At what biaxial strain in the (10-10) plane does the volume per atom of Si2GeSn (P3m1) come to 24.74 Å³, give or take 0.06 Å³? This search answers the question with PET-MAD-S 1.6 calculations run in UPET. Runs are available at -1.2, 0, +1.2 and +2.4 % and at no other settings.

We begin at 0 % and obtain 24.31 Å³. The value obtained so far is too low. Since stretching a crystal usually gives it more volume, the next run uses +2.4 %, which gives 25.14 Å³. At +1.2 %, the available setting closest to the linear estimate of +1.2 % from the last two runs, the result is 24.73 Å³. So +1.2 % is the setting we were looking for. It gives 24.73 Å³, close enough to 24.74 Å³.